This study searches among 10 point defects in crystals that contain arsenic for one with a change in volume per atom of -3.7 %, to within 0.1 %, calculating candidates one by one with r2SCAN in VASP 6.6.1.

Previous calculations supply the distance to the site's neighbours of all candidates, as shown in the table below.

| candidate | crystal structure | defect | mean distance to neighbours (Å) |
|---|---|---|---|
| Al2In2AsP3 | Pm | Se-doped, cell of 32 atoms | 2.63 |
| Hf2SiAs3 | P-4m2 | Pb-doped, cell of 24 atoms | 2.80 |
| Ga3AlAs4 | P3m1 | C-doped, cell of 32 atoms | 2.06 |
| Ga3In4AsP6 | Cm | Se-doped, cell of 28 atoms | 2.65 |
| In3SbAs2 | Cm | Si-doped, cell of 24 atoms | 2.50 |
| GaB2As3 | P3m1 | 16.7% Si | 2.32 |
| Ga3Sb2As | I-4m2 | Se-doped, cell of 30 atoms | 2.63 |
| In5As4P | R3m | Si-doped, cell of 30 atoms | 2.57 |
| AlGaIn2As4 | P3m1 | Si-doped, cell of 32 atoms | 2.47 |
| Al3Sb2As | P3m1 | Te-doped, cell of 36 atoms | 2.74 |

Previous work on point defects in crystals that contain arsenic indicates that a larger distance to the site's neighbours usually accompanies a larger change in volume per atom. This relation helps decide which candidate to try next.

The first calculation, for Si-doped AlGaIn2As4, yields a change in volume per atom of 0.2 %. Since the last result is too high, C-doped Ga3AlAs4 is chosen next for its smaller distance to the site's neighbours of 2.06 Å. The calculation gives -3.6 %. The result falls within the tolerance, so this crystal is the one sought, found after two runs.